To determine at which biaxial strain in the (10-10) plane the minimum optical phonon frequency of ZnHgTeSe (R3m) comes to 18.2 cm⁻¹ (within 0.4 cm⁻¹), we performed a series of LDA calculations with CP2K 2026.2. Runs can be carried out only at -3, -2, -1 and 0 %, with no intermediate settings.

We began at 0 %, which yields 27.3 cm⁻¹. With the first run placed at one end of the range of settings and its result too high, all remaining candidates lie on a single side. Among them, −1 % comes next, and it gives 22.9 cm⁻¹. From a straight line through the last two points, the target should lie at roughly −2.1 %. The run at −2 %, the nearest setting available, yields 18.3 cm⁻¹. This agrees with the target of 18.2 cm⁻¹ within the tolerance, and the search therefore ends here.

The table below lists all of the runs described above, in the order in which they were carried out.

| strain (%) | min. optical phonon at Γ (cm⁻¹) |
|---|---|
| 0 | 27.3 |
| −1 | 22.9 |
| −2 | 18.3 |